A crystal with the wanted density among crystals that contain silver

Goal: among 14 crystals that contain silver, find one with a density of 4.6 g/cm³ (tolerance 0.2 g/cm³). Each candidate is calculated separately in SIESTA 5.4.2 at the RPBE level. Already available for all candidates is the mean atomic mass:

```
candidate   structure  mean atomic mass (u)
CuAg2O2          R-3m                  62.3
Al5AgTe8        F-43m                  90.3
LiAg2           P-62m                  74.2
TaNbAg2O6          R3                  58.6
InCuAg           P3m1                  95.4
Ba2AgAuBi2      P-3m1                 166.2
AgRu          WC type                 104.5
KAgMo2C2        P-6m2                  60.5
Cs2LaAgCl6      Fm-3m                  72.5
Al8CuAg3         C222                  50.3
AlCoAgIr        F-43m                  96.5
CuAg2Bi          P3m1                 122.1
Y6MgAg          P-6m2                  83.2
Zr2Ag          I4/mmm                  96.8
```

Choice of candidate uses a trend from earlier results: among crystals that contain silver, those with a higher mean atomic mass mostly have a higher density. Beginning with Ba2AgAuBi2 gives 7.8 g/cm³. To bring the value down, CuAg2Bi is chosen (mean atomic mass 122.1 u, lower). Result: 9.4 g/cm³. The rule of thumb fails for CuAg2Bi: its result lies further off. The mean atomic mass is only a rough guide. Since the value is too high, a crystal with a lower mean atomic mass is chosen next. This is TaNbAg2O6, with 58.6 u, and it gives 7.5 g/cm³. The result is above target. Next comes Al8CuAg3, whose mean atomic mass is lower at 50.3 u, and it gives 4.7 g/cm³. Close enough to 4.6 g/cm³, so this crystal is the answer. Stopped after four runs.